Among 11 crystals that contain phosphorus, we want one whose longitudinal speed of sound is 5.813 km/s, within 0.090 km/s. The longitudinal speed of sound is calculated for each candidate in turn, with r2SCAN in VASP.

The mean atomic mass of each candidate is already known and is listed below.

```
candidate     structure  mean atomic mass (u)
AlGa3SbP3          Amm2                 56.35
Al2Ga2Sb2AsP         Pm                 67.85
AlInP2            P-4m2                 50.94
InP           rock salt                 72.90
InP            P4_2/mnm                 72.90
CuPbPF           P4/mmm                 80.18
AlInP2             P3m1                 50.94
AlGa2As2P          Imm2                 57.87
AlGa2BP2N2           Pm                 33.40
Al2AsP              R3m                 39.96
In2PN             P-4m2                 68.66
```

Within crystals that contain phosphorus, the longitudinal speed of sound is mostly lower when the mean atomic mass is higher, based on earlier results. We lean on that here. For the first candidate, AlInP2 (P-4m2), the longitudinal speed of sound is 6.069 km/s. Above target, so on to AlGa3SbP3, where the mean atomic mass is higher (56.35 u). It gives 5.755 km/s. This is the crystal we were looking for, so the search stops after two runs.